An estimated Vickers hardness of 13 GPa, within 1 GPa, is wanted from one of 9 crystals of space group P3m1 that contain nitrogen. Calculations with MACE-MPA-0 in MACE 0.3.16 test the candidates one after another. From earlier calculations, the candidates have these bulk moduli:

| candidate | bulk modulus (GPa) |
|---|---|
| GaInN2 | 116.99 |
| B2PN | 187.44 |
| AlIn3As3N | 67.34 |
| Al2Ga6As7N | 73.21 |
| AlB3P2N2 | 175.45 |
| Ga6As3P2N | 73.68 |
| Al3GaPN3 | 141.78 |
| Ga6Sb2P3N | 62.84 |
| AlGaIn6N8 | 128.83 |

For crystals of space group P3m1 that contain nitrogen, earlier results show that a higher bulk modulus mostly goes with a higher estimated Vickers hardness. This guides the choice.

The first candidate is Ga6Sb2P3N. Its estimated Vickers hardness comes out as 3 GPa.

This lies below the target. We move to a higher bulk modulus and pick B2PN (187.44 GPa). It gives 14 GPa.

The target was 13 GPa, and this crystal meets it. We stop after two runs.